# Crystals of space group Pmmm screened for a target mean nearest-neighbour distance

This entry records the search for a crystal, among 12 crystals of space group Pmmm, with a mean nearest-neighbour distance of 2.195 Å, within 0.030 Å. The mean nearest-neighbour distance is calculated with PBE in VASP, one candidate at a time.

The following table lists the candidates together with their mean atomic mass, which is already known.

```json
[
  {"candidate": "FeCoNiPd", "mean atomic mass (u)": 69.97},
  {"candidate": "Sc6AlInN8", "mean atomic mass (u)": 32.72},
  {"candidate": "MnFeCo5Pt", "mean atomic mass (u)": 75.07},
  {"candidate": "Ta2AgAu", "mean atomic mass (u)": 166.69},
  {"candidate": "ScAlB4", "mean atomic mass (u)": 19.20},
  {"candidate": "YScAlN3", "mean atomic mass (u)": 33.81},
  {"candidate": "Mn6CoPt5", "mean atomic mass (u)": 113.66},
  {"candidate": "Ti5Nb", "mean atomic mass (u)": 55.37},
  {"candidate": "ZrTaSiGe", "mean atomic mass (u)": 93.22},
  {"candidate": "Hf2NbVSi4", "mean atomic mass (u)": 76.65},
  {"candidate": "HfSi2SnSe8", "mean atomic mass (u)": 82.09},
  {"candidate": "Ga2Ni3Ag3", "mean atomic mass (u)": 79.89}
]
```

Previous results for crystals of space group Pmmm suggest that the mean nearest-neighbour distance is mostly larger when the mean atomic mass is higher, and the candidates are chosen accordingly.

Ta2AgAu is taken as the starting candidate, and its mean nearest-neighbour distance is found to be 2.882 Å.

Too high, so FeCoNiPd is tried next, with a lower mean atomic mass of 69.97 u. Its result is 2.563 Å.

With the value too high, Sc6AlInN8 is chosen next for its lower mean atomic mass of 32.72 u. The calculation returns 2.193 Å.

This lies within the tolerance around the target of 2.195 Å, so this crystal is the one sought. The search required three runs.